This workflow searches for the biaxial strain in the (001) plane that brings the volume per atom of SrAg2Si2 (I4/mmm) to 19.678 Å³ (tolerance 0.050 Å³). Each run is an r2SCAN calculation in VASP 6.6.1. Runs are possible at -2, -1, 0, +1 and +2 % and at no other setting.

The search begins with a run at +2 %. The result is 20.649 Å³. At this point the result is too high. It is known that stretching a crystal usually gives it more volume, so the search moves to 0 %, obtaining 20.191 Å³. Drawing a straight line through the two most recent points suggests about -2.2 %. The closest setting that can be used is -2 %, yielding 19.705 Å³. With this value inside the tolerance, the workflow finishes.